Looking through crystals that contain phosphorus for a target value of maximum zone-centre phonon frequency without LO shift

Using VASP 6.6.1 with PBEsol, candidates among 14 crystals that contain phosphorus are calculated one by one until one has a maximum zone-centre phonon frequency without LO shift of 2365 cm⁻¹, within 20 cm⁻¹.

Listed here: mean nearest-neighbour distance for every candidate, taken from earlier calculations.

| candidate | structure | mean nearest-neighbour distance (Å) |
|---|---|---|
| Ga3CuP2Te2 | P-4m2 | 2.43 |
| CdSnBiP | R3m | 2.61 |
| AlB2Sb2P | I-4m2 | 2.23 |
| Al4InAs2P3 | Imm2 | 2.41 |
| AlTlAsP | R3m | 2.44 |
| GaInBP3 | P3m1 | 2.20 |
| AlPt5P | P4/mmm | 2.52 |
| RbPTeH2O3 | Cm | 1.58 |
| Al3Ga2As3P2 | Imm2 | 2.41 |
| Ga4SbAs2P | P3m1 | 2.44 |
| NbP2 | C2/m | 2.45 |
| Sr2PCl | R-3m | 3.02 |
| KIn3P2Te2 | P-4m2 | 2.72 |
| SrP | P-62m | 2.67 |

Earlier results for crystals that contain phosphorus show that those with a larger mean nearest-neighbour distance mostly have a lower maximum zone-centre phonon frequency without LO shift. This guides the choice.

For NbP2, taken first, the maximum zone-centre phonon frequency without LO shift is 436 cm⁻¹.

To bring the value up, RbPTeH2O3 is chosen (mean nearest-neighbour distance 1.58 Å, smaller). Result: 2356 cm⁻¹.

This is the crystal that was looked for, so the search stops here.